A target elastic constant C12 among crystals of two elements

The question is which of 9 crystals of two elements has an elastic constant C12 of 125.2 GPa, within 5.0 GPa. We calculate the elastic constant C12 one candidate at a time, with LDA in SIESTA. From earlier calculations we already know the volume per atom of every candidate. They are collected here.

```
candidate     structure  volume per atom (Å³)
InSe           P6_3/mmc                  28.4
VMn           CsCl type                  11.2
MgBr2              R-3m                  25.1
SnC                R-3m                  16.3
PdS           NiAs type                  15.4
RuS2               Pa-3                  14.4
Ga2Pt      antifluorite                  17.0
YP            rock salt                  21.5
InAs        zinc blende                  27.7
```

Among crystals of two elements, a larger volume per atom has mostly gone with a lower elastic constant C12 in earlier results. We use this to decide which candidate to try. We start with InSe, which gives 25.5 GPa. Too low. The next candidate, Ga2Pt, has a smaller volume per atom of 17.0 Å³ and gives 128.0 GPa. With this crystal the target of 125.2 GPa is met, and the search ends after two runs.